Target: a volume per atom of 28.1 Å³ within 0.6 Å³, among 14 crystals that contain lanthanum. Each candidate is calculated in turn with LDA in GPAW 26.7.0. Mean atomic mass, already known, for each candidate:

```
candidate   structure  mean atomic mass (u)
LaPd3      Cu3Au type                 114.5
LaRu2Si2       I4/mmm                  79.4
LaIrSi3          I4mm                  83.1
LaLuSc2O6       P-3m1                  50.0
LaYAl2O6          R32                  37.8
LaScO3          P-6m2                  46.4
LaAgSb2        P4/nmm                 122.6
LaYSn6          Fm-3m                 117.5
La2BrNF2        P-6m2                  68.3
LaLuV2O8        I-4m2                  45.3
La2YAlO6          R-3                  49.0
LaIn        CsCl type                 126.9
LaY           WC type                 113.9
LaCo3B          Pm-3m                  65.3
```

Previous results for crystals that contain lanthanum mostly pair a higher mean atomic mass with a larger volume per atom, and candidates are chosen accordingly.

1. Candidate 1 is LaLuSc2O6, with a volume per atom of 13.5 Å³.
2. Since the result falls short, the next pick has a higher mean atomic mass: LaAgSb2 at 122.6 u, yielding 24.8 Å³.
3. Below the target, so a higher mean atomic mass is tried next. LaIn, at 126.9 u, gives 28.5 Å³.

Match found after three runs: this crystal meets 28.1 Å³ within tolerance.